Question: which of these 9 films with (110) faces reaches an ionisation energy of 5.341 eV, within 0.030 eV? We answer it with LDA in Quantum ESPRESSO 7.5, one candidate per run. Structure relaxation was a separate step. It used another method, PBE. Earlier calculations provide one more number per candidate, the band gap. See the table.

| candidate | crystal structure | film | band gap (eV) |
|---|---|---|---|
| AlB2P3(110) | Cmc2_1 | 5.2 Å | 0.865 |
| AgGaS2(110) | I-42d | 8.2 Å | 1.455 |
| CdTe(110) | zinc blende | 11.7 Å | 1.079 |
| InAs(110) | – | 9 Å, As at the surface | 0.662 |
| CsKI2(110) | – | 11 Å, K at the surface | 3.084 |
| ZnTe(110) | zinc blende | 13.1 Å | 1.375 |
| Sc2Si2O7(110) | C2/m | 5.1 Å | 3.477 |
| InP(110) | zinc blende | 12.6 Å | 0.838 |
| InN(110) | zinc blende | 7.1 Å | 0.580 |

This rule holds for films with (110) faces in earlier results: if the band gap is larger, the ionisation energy is mostly higher too. It guides the search.

1. For CsKI2(110), the first candidate, the ionisation energy is 5.610 eV.
2. The value is above the target. So the next crystal should have a smaller band gap. AgGaS2(110) has 1.455 eV, and it gives 6.193 eV.
3. For AgGaS2(110), the value went the wrong way. The rule of thumb does not hold here. The band gap is not the only factor. The search goes on. To bring the value down toward the target, we move to a smaller band gap with InAs(110), whose band gap is 0.662 eV. Its result is 5.108 eV.
4. The linear estimate for the band gap is about 0.832 eV. No crystal left matches it exactly. InP(110) comes closest with 0.838 eV and gives 5.356 eV.

This matches the target of 5.341 eV. The search ends here.